Selecting from crystals that contain titanium by density

PBEsol calculations in the unnamed code, one candidate at a time, are used to find which of 11 crystals that contain titanium has a density of 6.15 g/cm³ to within 0.20 g/cm³.

Candidates with their known mean atomic mass:

| candidate | mean atomic mass (u) |
|---|---|
| HfTi3Se8 (Cm) | 79.5 |
| TiMnCo4Sn2 (P4/mmm) | 72.0 |
| ZrTi3O8 (Cmmm) | 30.2 |
| Zr2HfTiO8 (Cmm2) | 44.7 |
| GdY3Ti4O12 (Pm) | 40.4 |
| TiRe2 (P6_3/mmc) | 140.1 |
| Ti3Co3SiGe2 (P-6) | 54.9 |
| Ti3VC4 (I4/mmm) | 30.3 |
| BaSrZrTiO6 (Pm) | 46.0 |
| Ti2Al5Ni2Rh5 (P4mm) | 61.6 |
| BaSrHfTiO6 (Pmmm) | 54.7 |

In earlier results for crystals that contain titanium, mean atomic mass and density mostly rise together: a higher mean atomic mass goes with a higher density. The next candidate is chosen on that basis.

GdY3Ti4O12 is calculated first and gives 5.93 g/cm³. The result is too low. Moving to a higher mean atomic mass, Zr2HfTiO8 at 44.7 u gives 6.17 g/cm³. The result is close enough to 6.15 g/cm³, and the search ends with this crystal.